Search across 8 point defects in crystals that contain sulfur. Target change in volume per atom: −1.278 % ± 0.100 %. Each candidate is run with PBE+D3(BJ) in the unnamed code.

For each candidate, distance to the site's neighbours is already known from earlier calculations:

```
candidate    crystal structure                                                              defect  mean distance to neighbours (Å)
Mo4Te3Se2S3                 Cm                                                             16.7% I                             2.82
Sb2TeSeS                  P2/m                                          Al-doped, cell of 40 atoms                             2.71
Al2Ga2Se3S                P3m1                                          Bi-doped, cell of 48 atoms                             2.74
PtSnSe3S                  P3m1                                          Sb-doped, cell of 24 atoms                             2.66
HfS2                 CdI2 type                                                              25% Cl                             2.62
ReMo3S8                   Imm2                                                            12.5% Sb                             2.75
WMoS2O2                  P-6m2  Al-doped, −1% biaxial strain in the (0001) plane, cell of 24 atoms                             2.04
W2Mo2Se7S                   Cm                                           P-doped, cell of 24 atoms                             2.40
```

For point defects in crystals that contain sulfur, a larger distance to the site's neighbours has mostly gone with a larger change in volume per atom in earlier results. That trend steers the selection. Bi-doped Al2Ga2Se3S is run first and gives 1.265 %. Result too high. Next candidate P-doped W2Mo2Se7S, distance to the site's neighbours 2.40 Å, smaller than before. Result −1.574 %. The result is below target, so HfS2 with 25% Cl, with a larger distance to the site's neighbours of 2.62 Å, is next. It gives −1.345 %. Match found after three runs: this is the crystal that was sought.